The aim is to find the biaxial strain in its plane that gives SnSb2Te4 (single layer) a mean nearest-neighbour distance of 3.092 Å, to within 0.002 Å. Runs with r2SCAN in GPAW settle the question. Runs are available only at the following settings: 0, +0.75, +1.5 and +3 %.

Starting at 0 %, the calculation gives 3.060 Å.

At this point the value is too low. We know that stretching a crystal usually moves its atoms apart. Following that, the next choice is +1.5 %, and the result is 3.076 Å.

A straight line through the last two runs reaches the target at about +3.00 %. The nearest available setting is +3 %, which gives 3.093 Å.

That falls within the tolerance, which completes the search in three runs.